# Thickness of a film with (110) faces as a route to a target electron affinity in Ba3ZnP2S (P4/mmm)

Which thickness of a film with (110) faces gives Ba3ZnP2S (P4/mmm) an electron affinity of 2.51 eV, within 0.02 eV, is determined here by calculations with PBE in Quantum ESPRESSO. Runs could be performed at 6.6, 9.9, 13.2 and 16.5 Å and at no other settings.

At 9.9 Å, the first run yields 2.80 eV. The value exceeds the target, and with only one run the direction is unknown. A second run at 6.6 Å gives 2.52 eV. Since this is within the tolerance of the target value, the search was complete after two runs.